The question was which of 16 crystals of space group Cmm2 had a bulk modulus of 52.0 GPa, within 8.0 GPa. The bulk modulus was calculated for one candidate at a time with PET-OMat-S in UPET 0.3.1.

Earlier calculations had provided the volume per atom for every candidate. These values are given in the following table.

| candidate | volume per atom (Å³) |
|---|---|
| Hf2SiGeO8 | 10.7 |
| Ni3Rh5 | 13.0 |
| ZrFe3Mo3Ge6 | 15.5 |
| Ta2WMoSi8 | 14.2 |
| W3Mo5 | 15.9 |
| Nb3W4Mo | 16.9 |
| VIr2RuO8 | 10.8 |
| Mn3Fe5 | 11.3 |
| TaCuAg2Te2S2 | 28.2 |
| Hf2NbFeO8 | 12.2 |
| SiGe2Sn3C2 | 20.5 |
| Li3NbTe2S2 | 26.7 |
| NbMo | 17.0 |
| IrRuW2O8 | 11.5 |
| TaNb2VO8 | 12.1 |
| Mg3CdI2N2 | 23.0 |

Earlier results for crystals of space group Cmm2 showed that those with a larger volume per atom mostly had a lower bulk modulus, and this guided the choice of candidates.

For the first candidate, NbMo, the calculation gave a bulk modulus of 207.8 GPa.

As the result lay above the target, Li3NbTe2S2 was taken next for its larger volume per atom of 26.7 Å³, and it gave 23.1 GPa.

As the result lay below the target, Mg3CdI2N2 was taken next for its smaller volume per atom of 23.0 Å³, and it gave 49.0 GPa.

This was the crystal that had been sought, and the search ended there.